Which of 10 crystals that contain tantalum reaches a density of states near the Fermi level of 0.66 states/eV per atom? A deviation of up to 0.01 states/eV per atom is accepted. The candidates are calculated one after the other, using AM05 in VASP. Each crystal structure was first relaxed with PBE. The present values were calculated afterwards. The table lists the known mean atomic mass of each candidate.

<table>
<tr><th>candidate</th><th>mean atomic mass (u)</th></tr>
<tr><td>TaNb3P4 (Pm)</td><td>72.9</td></tr>
<tr><td>Ta2Nb3P5 (R-3m)</td><td>79.5</td></tr>
<tr><td>TaNb2C3 (P-3m1)</td><td>67.1</td></tr>
<tr><td>TaNb2CN2 (Immm)</td><td>67.8</td></tr>
<tr><td>TaNb2N3 (P-3m1)</td><td>68.1</td></tr>
<tr><td>TaNbCN (P3m1)</td><td>75.0</td></tr>
<tr><td>Ba2TaPO6 (P4/mmm)</td><td>58.3</td></tr>
<tr><td>TiTaAl4 (Amm2)</td><td>56.1</td></tr>
<tr><td>Ta2Nb3C5 (R-3m)</td><td>70.1</td></tr>
<tr><td>ZrTi3TaN5 (I4mm)</td><td>48.6</td></tr>
</table>

Among crystals that contain tantalum, a higher mean atomic mass mostly goes with a higher density of states near the Fermi level. Earlier results show this. The search uses it as a guide.

The first calculation is for TaNb2C3. The result is 0.34 states/eV per atom. Since the value is too low, Ta2Nb3P5 follows. Its mean atomic mass of 79.5 u is higher. The calculation gives 0.68 states/eV per atom. The value lies above the target. So the next candidate should have a lower mean atomic mass. TaNbCN is chosen, at 75.0 u. Its result is 0.53 states/eV per atom. After three runs, the search is closed without a result. By the guiding rule and the values obtained, the wanted crystal should have a mean atomic mass between 75.0 u and 79.5 u. No remaining candidate has a mean atomic mass in that range. The nearest value came from Ta2Nb3P5, at 0.68 states/eV per atom.